For GaN (wurtzite), we want to find the pressure at which the density comes to 6.42 g/cm³, within 0.02 g/cm³. We answer this with calculations using AM05 in VASP. The settings available to us are limited to 0, 3, 6, 9 and 12 GPa, so the search has to stay within these values.

To start, we run the calculation at 12 GPa. It gives 6.49 g/cm³. The value so far is too high. We know that pressure raises the density, so the next setting should lie on the side this points to. We try 6 GPa, which gives 6.32 g/cm³. If we draw a straight line through the last two results, it meets the target at roughly 9.5 GPa. We take the closest available setting, 9 GPa, and get 6.41 g/cm³. That result lies within the tolerance, and we can stop here. The search took three runs.